Searching films that contain magnesium for a given ionisation energy

This search goes through 10 films that contain magnesium for an ionisation energy of 4.095 eV, within 0.100 eV. r2SCAN+D3(BJ) calculations in the unnamed plane-wave code treat one candidate at a time.

From earlier calculations, the band gap is known for every candidate:

```
candidate,crystal structure,film,band gap (eV)
MgHgTe2(110),I-42d,11.4 Å,1.760
MgTiO3(11-20),R3c,5.1 Å,3.766
MgMoN2(11-20),P6_3/mmc,7.2 Å,0.231
Mg2V2O7(110),C2/m,15.1 Å,3.046
Mg2SnS3(10-10),P-3m1,13.1 Å,1.264
Mg3N2(11-20),R-3c,8.1 Å,0.751
MgZnO2(010),C2/m,7.5 Å,1.365
MgZnHgTe3(100),Imm2,11.2 Å,1.566
MgZn2Te3(100),Imm2,10.9 Å,2.393
MgGeN2(11-20),P3m1,6.5 Å,1.470
```

In earlier results for films that contain magnesium, band gap and ionisation energy mostly rise together. A candidate with a larger band gap is therefore expected to have a higher ionisation energy.

First: MgZn2Te3(100). Result: 5.602 eV.

Since the value is too high, Mg2SnS3(10-10) is tried next for its smaller band gap of 1.264 eV. It gives 4.201 eV.

Above the target. Mg3N2(11-20) has a smaller band gap, 0.751 eV, and gives 2.908 eV.

After three runs, no match has been found. The results and the guiding rule place the band gap of the wanted crystal between 0.751 eV and 1.264 eV, but no untried candidate lies in that interval. The nearest value came from Mg2SnS3(10-10): 4.201 eV.